# Identifying a crystal with a specified effective electron mass among crystals that contain magnesium

Among 8 crystals that contain magnesium, a crystal is sought whose effective electron mass lies within 0.010 mₑ of 0.331 mₑ. The effective electron mass is obtained candidate by candidate from revPBE calculations in SIESTA. Prior to these calculations, the crystal structures had been relaxed with PBEsol.

The table below records the band gap of the candidates, taken from earlier calculations.

\begin{tabular}{lrr}
\hline
candidate & structure & band gap (eV) \\
\hline
MgSc4ZnO8 & F-43m & 3.761 \\
Rb2LuYMg8Sb8 & C2/m & 0.305 \\
Mg2SiSnN4 & I-4 & 2.350 \\
Mg3AlInO6 & R3m & 1.791 \\
Mg4CdS5 & R3m & 2.647 \\
MgTa2O6 & P4\_2/mnm & 2.894 \\
Mg8ZnCdO10 & C2/m & 2.943 \\
MgSiO3 & C2/m & 4.595 \\
\hline
\end{tabular}

Within crystals that contain magnesium, earlier results suggest that the effective electron mass is mostly larger where the band gap is larger. The candidates are chosen with this in mind. The first candidate is MgSiO3, whose effective electron mass comes out as 0.441 mₑ. As the value is too high, the search moved to a smaller band gap, taking Mg8ZnCdO10 (2.943 eV). The outcome was 0.335 mₑ. This crystal is therefore the one sought, and the search is concluded after two runs.